Here is how I searched 14 crystals of space group P-31m for a minimum optical phonon frequency of 96.8 cm⁻¹, within 4.0 cm⁻¹. The runs used PBEsol in the unnamed code, one candidate at a time.

Earlier calculations give the volume per atom for each candidate:

| candidate | volume per atom (Å³) |
|---|---|
| CaIr2O6 | 12.67 |
| FeCo8Ni3 | 10.47 |
| V6CN2 | 10.32 |
| Y6O | 26.40 |
| Pd2Ir7 | 14.13 |
| Ag2Pd7 | 14.96 |
| Mn2Ir7 | 13.44 |
| CaRh2O6 | 12.36 |
| Ni2Cu7 | 11.05 |
| Ti6NO2 | 11.85 |
| Ta6CN2 | 13.25 |
| SrRu2O6 | 13.42 |
| Zn2Al7 | 15.83 |
| Mn2FeP6C6 | 16.56 |

The choice follows a trend seen for crystals of space group P-31m: where the volume per atom is larger, the minimum optical phonon frequency is mostly lower. CaRh2O6 came first, with a result of 151.1 cm⁻¹. The result was above the target. So I went to a larger volume per atom and chose Mn2FeP6C6 (16.56 Å³). That gave 85.5 cm⁻¹. A straight line through the two latest results hits the target at a volume per atom of about 15.84 Å³. The best match left is Zn2Al7, at 15.83 Å³, and it gave 94.4 cm⁻¹. This one fits, so I stopped here.